### Target mean nearest-neighbour distance for HfB2 (P6/mmm): search over pressure

We search for the pressure that brings the mean nearest-neighbour distance of HfB2 (P6/mmm) to 2.0316 Å, allowing 0.0010 Å, using PBEsol in CP2K. We can run the calculation at 0, 2.5, 5 and 10 GPa, but not at any other setting.

At 0 GPa, the first result is 2.0374 Å. Setting 5 GPa is tried next and gives 2.0252 Å. The choice follows from the last result being too high, since pressure usually brings the atoms closer together. From the last two runs, a linear estimate gives 2.4 GPa. At 2.5 GPa, the closest available setting, the result is 2.0311 Å. This is within the tolerance, so the search stops here.